**A wanted mean nearest-neighbour distance for Ti3Sb (Pm-3n): finding the right biaxial strain in the (001) plane**

Here it is shown how the biaxial strain in the (001) plane can be found at which the mean nearest-neighbour distance of Ti3Sb (Pm-3n) equals 2.613 Å to within 0.003 Å. Each run is a calculation with PBEsol in VASP. Calculations can be run only at the following settings: -2.4, -1.6, -0.8 and 0 %.

A value of 2.652 Å is found in the first run, which is made at 0 %. The result obtained so far is too high. This can be corrected by using the fact that stretching a crystal usually moves its atoms apart. On that basis −1.6 % is chosen, giving 2.615 Å. The target is therefore met within the tolerance, and the search ends here after two runs.